# A target elastic constant C11 among crystals that contain gallium

The question now is which of 12 crystals that contain gallium has an elastic constant C11 of 143 GPa, to within 8 GPa. I calculate the elastic constant C11 with PET-OMAD-S in UPET 0.3.1, one candidate at a time. Earlier calculations give me the formation energy for each candidate, as follows.

<table>
<tr><th>candidate</th><th>formation energy (eV/atom)</th></tr>
<tr><td>MgGaAgPt (F-43m)</td><td>−0.36</td></tr>
<tr><td>V2Ga (I4/mmm)</td><td>−0.20</td></tr>
<tr><td>AlGa2BN4 (P3m1)</td><td>−0.76</td></tr>
<tr><td>GaSn2N (P6_3/mmc)</td><td>0.26</td></tr>
<tr><td>Sc2GaInN4 (R-3m)</td><td>−1.01</td></tr>
<tr><td>AlGa2SbP2 (I-4m2)</td><td>−0.31</td></tr>
<tr><td>AlGaInN3 (P3m1)</td><td>−0.62</td></tr>
<tr><td>GaAuBi2 (P4/mmm)</td><td>0.08</td></tr>
<tr><td>VGaC2 (P6_3mc)</td><td>0.41</td></tr>
<tr><td>Ga3In2N5 (R3m)</td><td>−0.30</td></tr>
<tr><td>Ga3InB2P6 (P3m1)</td><td>−0.10</td></tr>
<tr><td>Ga5AsP4 (R3m)</td><td>−0.38</td></tr>
</table>

For crystals that contain gallium, I know from earlier results that the elastic constant C11 mostly falls as the formation energy rises. Where I need a lower elastic constant C11, I pick a candidate whose formation energy is higher. Starting with GaSn2N, I get 104 GPa. That is too low, so I turn to a crystal with a lower formation energy: Ga3InB2P6, at −0.10 eV/atom. It gives 148 GPa. This is close enough to the target of 143 GPa, so I stop here with this crystal after two runs.